# Finding the thickness of a film with (11-20) faces at which TeO3 (R-3c) reaches a target band gap

Goal: find the thickness of a film with (11-20) faces that gives TeO3 (R-3c) a band gap of 0.199 eV, to within 0.030 eV. Method: PBE in VASP. The available settings are 5.1, 7.6, 10.1 and 12.6 Å. No other values can be run.

Starting at 7.6 Å gives 0.404 eV. The result lies above the target. To see which way to move, we run at 10.1 Å. The value there is 0.295 eV. The direction is right, so we keep going. At 12.6 Å, the result is 0.178 eV. This is within the tolerance. The search ends after three runs.